Here I determine, with PBEsol calculations in VASP, the pressure at which Mg2TiGeO6 (R3) has a mean nearest-neighbour distance of 1.878 Å within 0.002 Å. I could only run the calculations at 0, 5, 10, 15 and 20 GPa.

At 15 GPa, the first result is 1.866 Å. So far the result is too low, and pressure usually brings the atoms closer together. I therefore tried 5 GPa next and got 1.889 Å. The last two runs, joined by a straight line, point to about 9.8 GPa. I take 10 GPa as the nearest setting and obtain 1.877 Å. This result is within the tolerance, which ends the search after three runs.